Target: a mean nearest-neighbour distance of 2.5155 Å for SiGeSn (Cm), within 0.0010 Å. The setting varied is biaxial strain in the (100) plane, and each run uses PBE in GPAW. No settings other than -0.8, 0, +0.8 and +1.6 % are available for calculation.

First run: 2.4994 Å at 0 %.

So far the value is too low. It is known that stretching a crystal usually moves its atoms apart. Accordingly, +0.8 % is tried next and gives 2.5076 Å.

The straight line through the two most recent runs meets the target at about +1.57 %. At +1.6 %, the nearest setting, the result is 2.5159 Å.

That is close enough to 2.5155 Å, and the search finishes here.